### Finding the biaxial strain in the (0001) plane that gives Al2S3 (R-3c) the volume per atom we want

This example shows how to search for the biaxial strain in the (0001) plane that brings the volume per atom of Al2S3 (R-3c) to 17.569 Å³, within 0.040 Å³. Each run is a PBE calculation in ABINIT 10.8.3. You cannot pick any setting you like, though. A run can be carried out at 0, +1, +2 and +3 % only.

At +2 %, the first run comes out at 18.044 Å³. With the value currently too high, we can use the fact that stretching a crystal usually gives it more volume. This points us to +1 %, which gives 17.792 Å³. If we draw a straight line through the last two results, it meets the target at roughly +0.1 %. We therefore run at 0 %, the closest available setting, and get 17.541 Å³. That is close enough. The answer is 0 %, giving 17.541 Å³, found in three runs.